For W2MoO9 (Cmmm), the minimum direct gap should come to 2.66 eV, within 0.01 eV. Calculations with HSE06@PBE in GPAW determine the pressure needed. The structures used here had first been relaxed with PBE. Calculations are available only at the following settings: 0, 2.5, 5, 7.5 and 10 GPa.

A first calculation at 0 GPa yields 2.55 eV. The opening run took the outermost setting and fell short of the target. This leaves a single direction open. Moving to 2.5 GPa gives 2.59 eV.

Drawing a straight line through the last two results puts the target near 6.9 GPa. At the nearest setting, 7.5 GPa, the result is 2.64 eV. A straight line through the last two runs reaches the target at about 9.5 GPa. The nearest available setting is 10 GPa, which gives 2.66 eV. The search is complete, since the result now meets the target of 2.66 eV within the tolerance. It used four runs.